At which thickness of a film with (110) faces does the surface energy of Sr2ZnAsP (Cmc2_1) reach 1.02 J/m², within 0.01 J/m²? Calculations with r2SCAN+D3(BJ)-ATM in the unnamed plane-wave code answer this. The available settings are 4.1, 8.2, 12.2 and 16.3 Å, and no other values can be run.

The search begins with a run at 12.2 Å, which gives 1.07 J/m². Since the result is too high and one point alone does not give a direction, a second run follows at 4.1 Å. The result is 0.82 J/m². Since the target falls between the values found at 4.1 Å and 12.2 Å, we try 8.2 Å, which lies between them, and obtain 1.02 J/m². Since this value lies within the tolerance, no further run is needed.